Biaxial strain in the (0001) plane and the minimum optical phonon frequency of HfN (NiAs type)

The target was a minimum optical phonon frequency of 135.7 cm⁻¹, within 0.7 cm⁻¹, for HfN (NiAs type), to be reached by choosing the biaxial strain in the (0001) plane. The calculations were done with PET-MAD-S 1.6 in UPET 0.3.1. The calculations could be set up only at the following settings: -3, -2, -1 and 0 %.

The search began at 0 %, which gave 132.5 cm⁻¹. The value from the first run, made at the edge of the available settings, was too low. This left settings on one side only. -2 % came next and gave 140.6 cm⁻¹. The straight line through the two latest points met the target at about -0.8 %. At -1 %, the nearest available setting, the result was 135.9 cm⁻¹. The result matched the target of 135.7 cm⁻¹ within the tolerance, and no further runs were made.